## Crystals that contain aluminium: locating a crystal with a prescribed band gap

We searched 8 crystals that contain aluminium for a crystal whose band gap equals 2.854 eV to within 0.100 eV, calculating one candidate at a time with G0W0@PBEsol in VASP. Prior to these calculations, the structures were relaxed with LDA.

The search was guided by the known mean atomic mass of each candidate, given in the table below.

| candidate | mean atomic mass (u) |
|---|---|
| AlBAs2 (R3m) | 47 |
| ScAlGaInO6 (R3) | 35 |
| TaAlPb2O6 (P4/mmm) | 72 |
| Al3Sb2As (Imm2) | 67 |
| AlB2N3 (P6_3mc) | 15 |
| AlCuC2O6 (R-3) | 21 |
| GaAlAs2 (P-4m2) | 62 |
| AlGa2InO6 (R3) | 38 |

Earlier results for crystals that contain aluminium had shown a tendency for those with a higher mean atomic mass to have a smaller band gap, and the search made use of this.

For AlBAs2, the first crystal calculated, the result was 0.988 eV. Since the value fell short of the target, the next candidate had a lower mean atomic mass. This was AlCuC2O6 (21 u), which gave 2.914 eV. With this result, the crystal that was looked for had been found.